Tuning the maximum zone-centre phonon frequency without LO shift of Al2SbAs (R3m) by biaxial strain in the (0001) plane

This search determines the biaxial strain in the (0001) plane that brings the maximum zone-centre phonon frequency without LO shift of Al2SbAs (R3m) to 357.5 cm⁻¹, within 0.5 cm⁻¹. Calculations use PET-OMat-S+D3(BJ) and are performed in UPET. Runs are available only at the following settings: -1.6, -0.8, 0, +0.8 and +1.6 %.

The initial calculation at +0.8 % yields 361.1 cm⁻¹. The value is too high, and the direction of change is not yet known. A second run at -0.8 % gives 366.2 cm⁻¹.

From a linear estimate the target lies at about +1.93 %. At +1.6 %, the nearest available setting, the value is 357.7 cm⁻¹. This value lies within the tolerance around the target of 357.5 cm⁻¹, so the search stops here.